The aim is to find the strain along [001] under uniaxial stress that brings the minimum optical phonon frequency of PaNa3F8 (I4/mmm) to 46.1 cm⁻¹, within 0.5 cm⁻¹. We answer this with PBEsol in the unnamed code. The available settings are limited to -1.2, 0, +1.2 and +2.4 %.

The search begins at 0 %, which gives 49.5 cm⁻¹. Since one run alone does not reveal the direction and the value is too high, we try +1.2 % next and obtain 46.2 cm⁻¹. This lies within the tolerance of the target, and the search ends here.